**Setting the mean nearest-neighbour distance of AlP (wurtzite) by biaxial strain in the (0001) plane**

At which biaxial strain in the (0001) plane does the mean nearest-neighbour distance of AlP (wurtzite) come to 2.3522 Å, within 0.0010 Å? Calculations with PBEsol in VASP 6.6.1 answer this. Only the settings -1, 0, +1 and +2 % can be run.

At 0 %, the first result is 2.3665 Å. Value so far: too high. Known behaviour: stretching a crystal usually moves its atoms apart. Next setting: -1 %, result 2.3525 Å. This satisfies the tolerance, so no further runs are needed. Total: two runs.